**Searching films that contain aluminium for a given ionisation energy**

There are 10 films that contain aluminium to choose from, and the goal is an ionisation energy of 4.81 eV within 0.04 eV. Candidates are calculated in turn with PBE+D3(BJ) in VASP 6.6.1. The crystal structures were relaxed with r2SCAN beforehand, and these calculations use those geometries.

Earlier calculations already provide the band gap of all candidates:

| candidate | crystal structure | film | band gap (eV) |
|---|---|---|---|
| Al5AsP4(100) | Imm2 | 3.9 Å | 2.25 |
| AlP(110) | zinc blende | 17.4 Å | 1.20 |
| Al5SbAs3P(11-20) | R3m | 6.1 Å | 0.18 |
| AlGa2InSb4(11-20) | R3m | 11.0 Å | 0.59 |
| AlGaIn4As6(010) | Cm | 18.9 Å | 0.52 |
| Al4GaSb5(11-20) | R3m | 8.7 Å | 0.75 |
| AlInSbP(11-20) | R3m | 10.8 Å | 0.85 |
| AlGaInAs3(11-20) | P3m1 | 8.2 Å | 1.17 |
| Al4Sb3As(11-20) | R3m | 10.7 Å | 0.61 |
| AlGa2Sb2As(010) | Imm2 | 8.6 Å | 0.71 |

In earlier results for films that contain aluminium, the band gap and the ionisation energy mostly rise together. A larger band gap therefore points to a higher ionisation energy, and that guides the choice.

1. The search begins with AlGa2Sb2As(010), which gives 4.64 eV.
2. Since the value falls short, a candidate with a larger band gap comes next. That is AlInSbP(11-20) (0.85 eV), which gives 4.99 eV.
3. A straight line through the last two results puts the target at a band gap of about 0.78 eV. Of the remaining candidates, Al4GaSb5(11-20) comes closest with 0.75 eV, and it gives 4.80 eV.

With this result inside the tolerance, the search is complete after three runs.